The task is to find the share of Mg replaced by Zn at which Mg3Sn5O8 (P4mm) has a lattice parameter a of 5.5632 Å, to within 0.0005 Å. Calculations with rVV10, run in the unnamed plane-wave code, are used for this. The setting can take only the values 0, 33.3, 66.7 and 100 %, and each run uses one of these.

The first run, at 0 %, gives 5.5694 Å.

An extreme setting was used first, and the value it produced is above the target. Because no setting lies further out, the search proceeds inward to 33.3 %, which gives 5.5678 Å.

The last step went in the right direction but not far enough. The next run is at 66.7 %, further on, and gives 5.5633 Å.

This agrees with the target of 5.5632 Å to within the tolerance, which ends the search after three runs.